**Target maximum zone-centre phonon frequency without LO shift of In4As3P (Cmm2) and the corresponding biaxial strain in the (100) plane**

For In4As3P (Cmm2), the biaxial strain in the (100) plane that brings the maximum zone-centre phonon frequency without LO shift to 276.89 cm⁻¹ within 1.00 cm⁻¹ was sought through calculations with PBE in the unnamed plane-wave code. Only the values 0, +1.2, +2.4 and +3.6 % can be sampled in the calculations.

The calculation at 0 %, the first of the series, gave 293.59 cm⁻¹. Since the first run, at the outermost setting, gave too high a value, only one direction was left open. Accordingly, +1.2 % was examined next, and 285.37 cm⁻¹ was obtained.

A linear estimate from the last two runs places the target near +2.4 %. The run was made at +2.4 %, the closest setting available, and gave 277.26 cm⁻¹. This lies within the tolerance, and the search was ended after three runs.